Here I try to find, out of 8 crystals that contain arsenic, one whose maximum zone-centre phonon frequency without LO shift is 711.5 cm⁻¹ within 20.0 cm⁻¹. Each candidate is calculated separately with PBE+D4 in CP2K.

For each candidate, the volume per atom is available from earlier calculations:

| candidate | structure | volume per atom (Å³) |
|---|---|---|
| GaBAsN | P-6m2 | 15.518 |
| AlGa2As3 | P3m1 | 22.959 |
| Li2CuAs | Heusler | 13.065 |
| Al3AsP2 | I-4m2 | 21.106 |
| AlGaSbAs | R3m | 26.064 |
| GaIn2As2N | I-4m2 | 22.065 |
| AlBSbAs | P3m1 | 20.552 |
| AlBAsN | P-6m2 | 14.852 |

Among crystals that contain arsenic, those with a larger volume per atom have mostly shown a lower maximum zone-centre phonon frequency without LO shift in earlier results. I relied on this when selecting candidates.

I start with AlGaSbAs, whose maximum zone-centre phonon frequency without LO shift comes out at 362.8 cm⁻¹.

That is too low, so I take a crystal with a smaller volume per atom next: AlBSbAs, with 20.552 Å³. It gives 587.8 cm⁻¹.

The result is too low. I move to a smaller volume per atom and try GaBAsN (15.518 Å³), which gives 915.9 cm⁻¹.

I am ending the search without a match. From the results so far and the rule that guided the search, the crystal I want should have a volume per atom between 15.518 Å³ and 20.552 Å³, but none of the untried candidates falls in that range. The closest result was that of AlBSbAs, at 587.8 cm⁻¹.